Using VASP with PBEsol, we locate the biaxial strain in the (100) plane at which TiNbGe2 (Amm2) reaches a density of 7.27 g/cm³ to within 0.01 g/cm³. The available settings are limited to -0.75, 0, +0.75 and +1.5 %.

A first run at +1.5 % gives a value of 7.21 g/cm³.

We know that stretching a crystal usually lowers its density. As the present value is too low, the search continues with +0.75 % and obtains 7.27 g/cm³. This lies within the tolerance of the target, and the search ends here.